A target lattice parameter a among crystals of space group P-42_1m that contain selenium

The aim was to find, among 11 crystals of space group P-42_1m that contain selenium, one whose lattice parameter a is 8.009 Å to within 0.050 Å, calculating candidates one after another with PBEsol in VASP 6.6.1. The candidates and their known mean atomic mass are as follows.

```json
[
  {"candidate": "Hg3Se2", "mean atomic mass (u)": 151.9},
  {"candidate": "Ag4SnSe2S2", "mean atomic mass (u)": 85.8},
  {"candidate": "Au3Se2", "mean atomic mass (u)": 149.8},
  {"candidate": "HfAg4Se2S2", "mean atomic mass (u)": 92.4},
  {"candidate": "Ag4GeSe2S2", "mean atomic mass (u)": 80.7},
  {"candidate": "BaSe3", "mean atomic mass (u)": 93.6},
  {"candidate": "Cu3Se2", "mean atomic mass (u)": 69.7},
  {"candidate": "TiAg4Se2S2", "mean atomic mass (u)": 77.9},
  {"candidate": "Sb3Se2", "mean atomic mass (u)": 104.6},
  {"candidate": "Ag3Se2", "mean atomic mass (u)": 96.3},
  {"candidate": "Zn2Cd2TeSeS2", "mean atomic mass (u)": 78.3}
]
```

In earlier results for crystals of space group P-42_1m that contain selenium, the lattice parameter a was mostly larger where the mean atomic mass was higher. The search uses this as a guide.

Starting with TiAg4Se2S2, we obtain 5.985 Å. Since the result is too low, we chose Hg3Se2, whose mean atomic mass is higher at 151.9 u, and obtained 8.021 Å. That is close enough to the target, 8.009 Å, and the search ends with this crystal after two runs.